**Comparing crystals that contain tellurium against a target band gap**

The aim is to find, among 11 crystals that contain tellurium, a crystal with a band gap of 0.35 eV within 0.05 eV. Candidates are calculated one after another with LDA in the unnamed plane-wave code.

For each candidate, the volume per atom is already available from earlier calculations.

| candidate | volume per atom (Å³) |
|---|---|
| Mg3Te (I4/mmm) | 22.73 |
| HgTe (P3_221) | 28.59 |
| NiTe2 (CdI2 type) | 21.27 |
| As2Te (I4_1/amd) | 22.85 |
| PbTe (rock salt) | 32.46 |
| CdTe (rock salt) | 26.12 |
| Pb2TeSe (R-3m) | 29.91 |
| MoTe2 (P2_1/m) | 24.05 |
| BaTe (rock salt) | 40.48 |
| MgTe (zinc blende) | 32.28 |
| MgTe (NiAs type) | 24.99 |

For crystals that contain tellurium, earlier results suggest that the volume per atom and the band gap tend to rise together. Candidates with a larger volume per atom are therefore expected to have a larger band gap.

For MoTe2, the first candidate, the calculated band gap is 0.00 eV. The value falls short of the target, so the next choice is CdTe, whose volume per atom is larger at 26.12 Å³. Its result is 0.00 eV. The result lies below the target. The next candidate therefore has a larger volume per atom: HgTe, at 28.59 Å³, which gives 0.38 eV. With this result, the search has found its crystal after three runs.